# Candidates from crystals that contain arsenic for a required mean nearest-neighbour distance

Search over 15 crystals that contain arsenic for a mean nearest-neighbour distance of 2.667 Å, to within 0.010 Å. Calculations: PET-OMat-S in UPET, one crystal at a time. Each candidate's mean atomic mass, known beforehand, is listed below.

```json
[
  {"candidate": "CaMnBiAs", "structure": "I4/mmm", "mean atomic mass (u)": 94.7},
  {"candidate": "Ag2As2TeSe2S3", "structure": "Cm", "mean atomic mass (u)": 74.7},
  {"candidate": "AlGa2InAsP3", "structure": "Imm2", "mean atomic mass (u)": 56.1},
  {"candidate": "MnAuAs", "structure": "P4/nmm", "mean atomic mass (u)": 108.9},
  {"candidate": "In5As3P2", "structure": "R3m", "mean atomic mass (u)": 86.1},
  {"candidate": "AlGaBiAs", "structure": "I2_12_12_1", "mean atomic mass (u)": 95.2},
  {"candidate": "AlGaIn2As4", "structure": "Pmm2", "mean atomic mass (u)": 78.3},
  {"candidate": "Al2In2AsP3", "structure": "P3m1", "mean atomic mass (u)": 56.4},
  {"candidate": "GaIn2As3", "structure": "Cc", "mean atomic mass (u)": 87.4},
  {"candidate": "In4Sb3As", "structure": "P-43m", "mean atomic mass (u)": 112.4},
  {"candidate": "BAs", "structure": "zinc blende", "mean atomic mass (u)": 42.9},
  {"candidate": "Al2AsP", "structure": "P4/mmm", "mean atomic mass (u)": 40.0},
  {"candidate": "Ga6Sb5As", "structure": "Cm", "mean atomic mass (u)": 91.8},
  {"candidate": "AlGaIn2SbAs3", "structure": "Pmm2", "mean atomic mass (u)": 84.1},
  {"candidate": "Ga5InSb5As", "structure": "Pmm2", "mean atomic mass (u)": 95.6}
]
```

Within crystals that contain arsenic, earlier results suggest that a higher mean atomic mass mostly means a larger mean nearest-neighbour distance. Candidates picked with that in mind.

1. For Ga6Sb5As, taken first, the calculated mean nearest-neighbour distance is 2.625 Å.
2. Too low, so next a crystal with a higher mean atomic mass: Ga5InSb5As (mean atomic mass 95.6 u), which gives 2.671 Å.

This crystal meets the target of 2.667 Å. Search ended after two runs.